The target is a minimum direct gap of 0.963 eV for InP (zinc blende), to within 0.020 eV. The setting varied is pressure, and each run uses PBEsol in VASP 6.6.1. Calculations are available only at the following settings: 0, 1.5, 3 and 6 GPa.

A first calculation at 0 GPa returns 0.566 eV. Too low a value at the very first setting, which lies at one end of the range, leaves settings on one side only. Of these, 3 GPa is tried next and gives 0.784 eV.

On a straight line through the previous two results the target falls at about 5.5 GPa. Running at 6 GPa, the nearest setting, gives 0.968 eV. Here the result is close enough to 0.963 eV to fall within the tolerance, which ends the search.